The question addressed here is at which pressure the mean nearest-neighbour distance of MnS (NiAs type) reaches 2.44 Å, within 0.01 Å. It is answered by PBE calculations in the unnamed plane-wave code. Runs can be performed at 0, 5, 10, 15 and 20 GPa and at no other settings.

The first run, at 0 GPa, gives 2.53 Å. The current value is too high. It is known that pressure usually brings the atoms closer together. The search therefore moves to 10 GPa, which yields 2.35 Å. The straight line through the two most recent results meets the target at roughly 5.0 GPa. At 5 GPa, the nearest setting that can be used, the calculation gives 2.44 Å. This value meets the target of 2.44 Å within the tolerance, and no further run is needed.